This search looks for the pressure at which the lattice parameter a of FeCu3Si4 (R3) comes to 6.6688 Å, to within 0.0060 Å. PBE calculations, run in VASP 6.6.1. The available settings are 0, 2.5, 5 and 7.5 GPa, and no others can be run.

The first calculation, at 0 GPa, returns 6.7539 Å. Current result: too high. Because pressure usually shortens the lattice parameters, 5 GPa is the setting to try next. The run gives 6.6726 Å. That meets the target of 6.6688 Å within tolerance. Search closed after two runs.